**Target mean nearest-neighbour distance of GePb4C3 (Amm2): scan over biaxial strain in the (010) plane**

The task was to find the biaxial strain in the (010) plane at which the mean nearest-neighbour distance of GePb4C3 (Amm2) reached 2.3277 Å, within 0.0010 Å. This was answered with calculations using PBEsol in GPAW. Only the settings -3, -2, -1 and 0 % were accessible to the calculations.

The first run, at 0 %, gave 2.3488 Å. The result was too high, and it is known that stretching a crystal usually moves its atoms apart. The search therefore moved to -1 %, which gave 2.3408 Å.

From the last two runs, a linear estimate placed the target near -2.6 %. We used the closest available setting, -3 %, and obtained 2.3278 Å. The value fell within the tolerance around the target of 2.3277 Å, which ended the search.